Among 11 crystals of space group R32, we look for one that reaches a volume per atom of 23.44 Å³, within 0.50 Å³, calculating each candidate with r2SCAN+rVV10 in the unnamed plane-wave code.

We start from the mean atomic mass of each candidate, which the table gives:

| candidate | mean atomic mass (u) |
|---|---|
| SrGeO3 | 42 |
| Au5Sn | 184 |
| CaHfAl2O6 | 37 |
| ScB2N3 | 18 |
| PbGeO3 | 66 |
| GeSnO3 | 48 |
| BaSr3Si8 | 52 |
| BaHfAl2O6 | 47 |
| SrHfAl2O6 | 42 |
| Ba3SrSi8 | 60 |
| BaGeO3 | 52 |

Earlier results for crystals of space group R32 guide the search. In these crystals, the volume per atom is mostly larger when the mean atomic mass is higher.

The first candidate, Ba3SrSi8, gives 24.69 Å³. Since the value is too high, we choose GeSnO3, with a lower mean atomic mass of 48 u. The calculation gives 12.29 Å³. Since the value is too low, we choose BaSr3Si8, with a higher mean atomic mass of 52 u. The calculation gives 23.64 Å³. With this result, the search has found the crystal it needs.